Which pressure gives BaSrZr2O6 (P4/mmm) a band gap of 3.81 eV, to within 0.01 eV? r2SCAN runs in GPAW settle this. The accessible settings are limited to 0, 1.5, 3, 4.5 and 6 GPa.

Starting at 4.5 GPa, the result is 3.88 eV. This is too high, and one run does not show which way to go. A second run at 3 GPa gives 3.86 eV. The last two runs give a linear estimate of about −0.7 GPa. At 0 GPa, the nearest available setting, the result is 3.81 eV. This lies within the tolerance of the target, so no further run is needed. Total: three runs.

Every run made so far is collected below, earliest first.

```
pressure (GPa)  band gap (eV)
4.5                      3.88
3                        3.86
0                        3.81
```